# Finding the biaxial strain in its plane that gives MoSeS (single layer) a target minimum direct gap

For MoSeS (single layer), we search for the biaxial strain in its plane that gives a minimum direct gap of 1.331 eV within 0.020 eV, using GFN1-xTB in tblite 0.8.0. The data set contains runs at -2, -1, 0, +1 and +2 % only.

The search begins at 0 %, which gives 1.376 eV. The result exceeds the target. To learn which way to move, we add a run at −2 % and get 1.621 eV. The value moves away from the target. We switch direction and run at +1 %, which yields 1.265 eV. The search ends without a match. The target of 1.331 eV lies between the results for the neighbouring settings 0 % and +1 %, yet both miss the tolerance. Of the two, 0 % comes closest with 1.376 eV. Linear interpolation puts the target at roughly +0.4 %.